**Crystals of three elements screened for a target bulk modulus**

Calculations with PET-MAD-S 1.6 in UPET 0.3.1 are used to identify which of 10 crystals of three elements has a bulk modulus of 158.0 GPa, to within 6.0 GPa. They are done one candidate at a time.

The following table gives the mean nearest-neighbour distance of the candidates, as obtained in earlier calculations.

```
candidate  structure  mean nearest-neighbour distance (Å)
InAu2Pd       P4/mmm                               2.8483
AlAuN2           R3m                               1.9507
Cd2PI            R3m                               2.6060
Ti3InN4        Pm-3m                               2.1800
TiCu4W3         I4mm                               2.5879
Cr2MoO9         Cmmm                               1.8089
KTlBr2         P-3m1                               3.3184
Li2AlPd        F-43m                               2.6335
Ga2CS            R3m                               2.0644
Ge2SnN4       P2_1/m                               1.8628
```

Earlier results for crystals of three elements show that those with a larger mean nearest-neighbour distance mostly have a lower bulk modulus. This guides the choice of the next candidate.

Starting with Cr2MoO9, the bulk modulus is found to be 174.0 GPa.

Since the value lies above the target, AlAuN2 follows, with its larger mean nearest-neighbour distance of 1.9507 Å. It yields 160.6 GPa.

The result falls within the tolerance, and the search among the crystals stops here after two runs.